Which pressure gives LiGa2Pd (Heusler) a minimum optical phonon frequency of 174 cm⁻¹ within 2 cm⁻¹? Runs with r2SCAN in the unnamed code answer this. The available settings are limited to 0, 5, 10 and 15 GPa.

First run at 0 GPa gives 143 cm⁻¹. The first run used the extreme setting, and its value was too low, so only settings on one side remain. Next is 10 GPa, giving 175 cm⁻¹. The search is complete after two runs, as this result lies within tolerance.